Target: an electron affinity of 4.29 eV for WS2 (single layer), within 0.02 eV. The strain along a shortest lattice vector under uniaxial stress is varied. Runs use LDA in PySCF. Geometries were not relaxed here. They were taken from a relaxation with PBE. Runs are available only at 0, +1.5, +3 and +4.5 %.

Starting at +4.5 % gives 4.38 eV.

The first run sat at an extreme setting and came out too high. That leaves settings on one side only. +3 % is next. It gives 4.28 eV.

This is within the tolerance. The search ends.

For exactly 4.29 eV, interpolation between runs gives about +3.15 %.